Here is a search problem. Which of these 14 crystals of three elements has a density of 5.583 g/cm³ to within 0.300 g/cm³? We answer it with VASP 6.6.1 at the r2SCAN level, one candidate after another. To guide the choice, we use the mean atomic mass, which is known for all candidates:

<table>
<tr><th>candidate</th><th>structure</th><th>mean atomic mass (u)</th></tr>
<tr><td>La2InNi2</td><td>P4/mbm</td><td>102.01</td></tr>
<tr><td>B7P2N5</td><td>I-4m2</td><td>14.83</td></tr>
<tr><td>ZrTa2N3</td><td>I4/mmm</td><td>82.52</td></tr>
<tr><td>BiSbSe4</td><td>Cmcm</td><td>107.77</td></tr>
<tr><td>Sc2ZnGa</td><td>P4/mmm</td><td>56.25</td></tr>
<tr><td>Mo3As2P</td><td>R32</td><td>78.11</td></tr>
<tr><td>NiAuSn</td><td>I4/mmm</td><td>124.79</td></tr>
<tr><td>MgSn2O5</td><td>Cmcm</td><td>42.71</td></tr>
<tr><td>K3AuO</td><td>Pm-3m</td><td>66.05</td></tr>
<tr><td>Ni3PtSi4</td><td>Pm</td><td>60.44</td></tr>
<tr><td>Ga4SbN3</td><td>P6_3mc</td><td>55.33</td></tr>
<tr><td>AlIn5As6</td><td>P3m1</td><td>87.55</td></tr>
<tr><td>ZnSn3S4</td><td>Pm-3m</td><td>68.72</td></tr>
<tr><td>ZnRu2Sn</td><td>P4/mmm</td><td>96.56</td></tr>
</table>

This trend holds for crystals of three elements in earlier results: a higher mean atomic mass mostly comes with a higher density. It helps us decide which candidate to try.

The first candidate is Mo3As2P. Its density comes out as 8.320 g/cm³. Too high a result points to a lower mean atomic mass, and Ga4SbN3, at 55.33 u, is calculated next, yielding 6.126 g/cm³. That's above the target. Next is MgSn2O5, whose mean atomic mass is lower at 42.71 u, and it gives 5.450 g/cm³. The result is close enough, so the search can stop here with this crystal.